The task is to find which of 11 crystals of space group Fd-3m has a mean nearest-neighbour distance of 2.4890 Å, give or take 0.0200 Å. Each candidate is calculated in turn with PBE, using VASP.

The mean atomic mass of every candidate is already known and is listed in the table below.

| candidate | mean atomic mass (u) |
|---|---|
| In2Ge2O7 | 44 |
| Ge3N4 | 39 |
| LiTe2O6 | 40 |
| Y2Ti2O7 | 35 |
| CsOs2S6 | 78 |
| SrSnSe2 | 91 |
| Cu3O4 | 36 |
| Ir3O4 | 92 |
| AlTlO2 | 66 |
| KRe2S6 | 67 |
| Y2Ge2O7 | 40 |

Previous results for crystals of space group Fd-3m point to a pattern. Those with a higher mean atomic mass tend to have a larger mean nearest-neighbour distance, and this pattern steers the search. We start with In2Ge2O7. Its mean nearest-neighbour distance is 1.9752 Å. The last result lies below the target, which calls for a higher mean atomic mass. The candidate KRe2S6, at 67 u, yields 2.5027 Å. The target of 2.4890 Å has now been reached closely enough, and this crystal ends the search after two runs.